The aim was to find which of 10 crystals of space group Pmn2_1 has a bulk modulus of 108.4 GPa to within 4.0 GPa. Candidates were calculated one after another with UPET at the PET-OMat-S level.

Below, the mean nearest-neighbour distance known from earlier calculations is tabulated for each of the candidates.

| candidate | mean nearest-neighbour distance (Å) |
|---|---|
| Al2SbAs | 2.532 |
| Zn3TeN4 | 2.001 |
| MoGeO5 | 1.839 |
| TiVNiGe | 2.524 |
| Sc2SiPb | 2.777 |
| ZrNiSi2 | 2.463 |
| Ti2Ni2SiSn | 2.430 |
| Co2ReMoP2 | 2.239 |
| TiAl2Cu | 2.613 |
| PdIrSiGe | 2.450 |

For crystals of space group Pmn2_1, earlier results indicate that the bulk modulus is mostly lower when the mean nearest-neighbour distance is larger. This relation was applied in selecting the candidates. A value of 146.0 GPa was obtained for the first candidate, TiVNiGe. A crystal with a larger mean nearest-neighbour distance was required, since the result was too high. For Sc2SiPb, with 2.777 Å, the calculation yielded 69.2 GPa. According to a linear estimate, the target corresponded to a mean nearest-neighbour distance of about 2.648 Å. The next candidate was TiAl2Cu (2.613 Å), which gave 111.2 GPa. With this value, the crystal sought was found, and no further candidates were examined.